The search covers 11 crystals that contain calcium, looking for a formation energy of -0.49 eV/atom with a tolerance of 0.10 eV/atom. Each candidate is calculated separately with SevenNet-l3i5 in SevenNet 0.13.0.

Earlier calculations provide the volume per atom of all candidates, as summarized below.

| candidate | structure | volume per atom (Å³) |
|---|---|---|
| CaHfCuO4 | I4mm | 11.76 |
| SrCaPb2O6 | P4/mmm | 15.59 |
| CaZrS3 | Pnma | 22.46 |
| Ba2Ca2TiRuO8 | Amm2 | 14.41 |
| CaSc2ZrO6 | R32 | 12.58 |
| Ca2CdGe | Fmmm | 25.92 |
| CaSO4 | Cmcm | 13.22 |
| Ca2ZnGe | Fmmm | 23.95 |
| Ba2CaHf3O9 | Amm2 | 14.55 |
| SrCaHfPbO6 | F-43m | 14.69 |
| CaMg4PbS6O24 | P-3 | 13.33 |

Earlier results show a trend among crystals that contain calcium: the volume per atom and the formation energy mostly rise together, so a larger volume per atom points to a higher formation energy. The candidates are chosen accordingly. For Ba2Ca2TiRuO8, the first candidate, the result is -2.48 eV/atom. Since the result falls short of the target, the next choice is Ca2ZnGe, whose volume per atom of 23.95 Å³ is larger. It yields -0.45 eV/atom. This is the crystal that matches -0.49 eV/atom, found after two runs.